Which of these 9 crystals that contain germanium has a Young's modulus of 32.1 GPa, to within 4.0 GPa? We work through them one at a time with MACE-MPA-0 in MACE.

The following table collects the volume per atom of the candidates from earlier calculations.

\begin{tabular}{lrr}
\hline
candidate & structure & volume per atom (Å³) \\
\hline
Ni7PtSi6Ge2 & Pm & 12.913 \\
MoSiGe & Cmmm & 14.555 \\
Ca2MgGe2Pb & I-4 & 28.394 \\
Mn3CoIr2Ge6 & Cmmm & 15.570 \\
HfGeO4 & P4/nbm & 10.403 \\
ZrGe2SnO6 & P4/mmm & 13.795 \\
Sc10Si3Ge3 & P-62m & 20.037 \\
GeSn4C3 & P-43m & 19.188 \\
NiPd6PtSi4Ge4 & Cm & 15.289 \\
\hline
\end{tabular}

For crystals that contain germanium, earlier results show a Young's modulus that is mostly lower where the volume per atom is larger. We let this guide which candidate to try.

For Ni7PtSi6Ge2, the first candidate, the Young's modulus is 179.2 GPa. To bring the value down we choose a larger volume per atom: Sc10Si3Ge3 has 20.037 Å³ and gives 152.2 GPa. Too high. The next candidate is Ca2MgGe2Pb, with a larger volume per atom of 28.394 Å³, and it gives 33.3 GPa. This is within the tolerance, so the search ends with this crystal after three runs.